Runs with MACE-MPA-0+D3(BJ) in MACE 0.3.16 are to find the biaxial strain in the (001) plane at which the volume per atom of MgZn4O5 (C2/m) is 9.794 Å³, within 0.007 Å³. Settings other than -1.5, -1, -0.5 and 0 % cannot be run.

Beginning at 0 %: 9.839 Å³. The value is too high. Since stretching a crystal usually gives it more volume, the next setting is -0.5 %, which gives 9.789 Å³. That meets the target of 9.794 Å³ within tolerance after two runs. Search complete.